You vary the biaxial strain in the (001) plane for SiO2 (C2) until its density comes to 1.98 g/cm³ within 0.01 g/cm³. The calculations run in UPET with PET-OMAD-S. Only the settings -2, -1, 0, +1 and +2 % are available for runs.

A first calculation at -1 % gives 1.95 g/cm³. So far the result is too low. We know that stretching a crystal usually lowers its density. This tells us which side to search, and the next run uses -2 %, which gives 1.98 g/cm³. With this result the search is complete.